The question for TiTaSi4 (C2/m) is at which biaxial strain in the (001) plane its volume per atom reaches 14.209 Å³, within 0.010 Å³. We answer it with PBEsol calculations in VASP 6.6.1. The calculations can be done at -0.5, 0, +0.5 and +1 % and at no other settings.

The search begins at 0 %, with a result of 14.299 Å³. Our current value was too high. Physics helps here: stretching a crystal usually gives it more volume. That fixes the side of the next setting, −0.5 %, and the run there gave 14.212 Å³. That result falls inside the tolerance, and the search ends after two runs.